Calculations with PET-MAD-S 1.6 in UPET show at which pressure the mean nearest-neighbour distance of ZnHgSe2 (P3m1) comes to 2.507 Å, within 0.001 Å. Only the settings 0, 0.5, 1 and 1.5 GPa are available for runs.

At 0 GPa, the first run yields 2.530 Å. The current result is too high. Because pressure usually brings the atoms closer together, the search turned to 0.5 GPa, which gave 2.522 Å.

The last two runs suggest, on a straight line, about 1.44 GPa. So the next run is at 1.5 GPa, the nearest setting. It gives 2.507 Å. This is close enough to the target of 2.507 Å. The search stops here.